This search targets a volume per atom of 13.981 Å³ (within 0.020 Å³) for Si2GeO6 (C2), varying the biaxial strain in the (100) plane. All runs use rigid-ion Morse in LAMMPS. Runs can be performed at 0, +0.5, +1 and +1.5 %, but not at any intermediate setting.

Our first run is at +0.5 % and gives 13.850 Å³. Given that stretching a crystal usually gives it more volume, we step from a result that is too low to +1 %. There we find 13.967 Å³. That result meets the target of 13.981 Å³ within the tolerance, and we stop after two runs.